Required share of In replaced by Al for a target bulk modulus in InAs (zinc blende)

For InAs (zinc blende), which share of In replaced by Al gives a bulk modulus of 60 GPa within 1 GPa? Calculations with PET-OMAD-S in UPET 0.3.1 answer this. Results can be obtained only for 0, 25, 50, 75 and 100 %.

We begin at 100 % and get 68 GPa.

Run one was made at an extreme setting and came out too high. That leaves settings on one side only. 50 % is next, with a result of 60 GPa. That meets the target of 60 GPa within the tolerance. No further runs are needed.